Searching among crystals that contain lithium for a given band gap

The goal is a crystal with a band gap of 9.6 eV, within 0.3 eV, from among 10 crystals that contain lithium. Each candidate is computed separately using r2SCAN in the unnamed code. The volume per atom of each candidate is known from earlier calculations and is listed below.

| candidate | structure | volume per atom (Å³) |
|---|---|---|
| LiNbSe3 | R3c | 22.5 |
| Li2HfF6 | P-31m | 10.9 |
| LiScRhSb | F-43m | 16.4 |
| Li2SnF6 | P321 | 11.3 |
| Na3LiC2O6 | P-6m2 | 11.9 |
| Li2ZrF6 | P-31m | 10.9 |
| Li2PbF6 | P321 | 11.8 |
| Li2GeF6 | P321 | 10.3 |
| Li3AlGa2O6 | Cm | 10.5 |
| Li2SiF6 | P321 | 9.6 |

For crystals that contain lithium, earlier results indicate that the band gap is mostly smaller where the volume per atom is larger. This serves as a guide.

1. Starting with Li2GeF6, the result is 7.5 eV.
2. Since the value is too low, the search moves to a smaller volume per atom. Li2SiF6, with 9.6 Å³, gives 9.6 eV.

This is the crystal sought. The search ends after two runs.